The task is to pick, from 11 crystals that contain tantalum, a crystal whose elastic constant C11 is 167.8 GPa, give or take 10.0 GPa. Each candidate is calculated in turn with PET-MAD-S 1.6, using UPET. The table below lists the formation energy of each candidate, known from earlier calculations.

| candidate | structure | formation energy (eV/atom) |
|---|---|---|
| TaNb4N5 | I4/m | -1.186 |
| Ta6PtRh | P4/mmm | -0.179 |
| TaRuGe | P4/nmm | -0.344 |
| Ta4V3C7 | R-3m | -0.659 |
| ScTaP2 | P-6m2 | -1.172 |
| HfTa2C3 | P-3m1 | -0.885 |
| TaAl6W | P4/mmm | -0.294 |
| Ta6CN2 | P312 | -0.952 |
| TaNb3 | Fm-3m | -0.003 |
| TaSi7C8 | R3m | -0.259 |
| Ta3VC2 | P3m1 | -0.658 |

Earlier calculations on crystals that contain tantalum show a trend that guides our choice: crystals of this kind with a higher formation energy mostly have a lower elastic constant C11.

We start with TaRuGe, whose elastic constant C11 comes out as 259.8 GPa. To bring the value down, a crystal with a higher formation energy is needed. TaNb3, with a formation energy of -0.003 eV/atom, gives 137.3 GPa. Joining the last two results with a straight line points to a formation energy near -0.088 eV/atom. We choose Ta6PtRh, whose formation energy of -0.179 eV/atom is closest, and get 165.7 GPa. We can stop here: this crystal meets the target of 167.8 GPa.